For Al2SeS (single layer), the biaxial strain in its plane was varied to bring the electron affinity to 3.693 eV, within 0.006 eV. Each run was a revPBE calculation in GPAW. All crystals had first been relaxed with PBEsol, and these structures were then used for the calculations. Calculations could be done only for the settings 0, +1.5, +3 and +6 %, and no values between or beyond these were available.

A first run was made at 0 %. It gave 3.654 eV.

The value from the first run was too low, and that run had been made at one end of the range of settings. This left only settings on one side, and of these +1.5 % was run next, giving 3.667 eV.

The last step had gone in the right direction but not far enough, so the next run was at +6 %, further on. This gave 3.770 eV.

A linear estimate from the last two runs put the target at about +2.6 %. The closest setting available was +3 %, and the run there gave 3.689 eV.

This met the target of 3.693 eV within the tolerance, so the search was complete.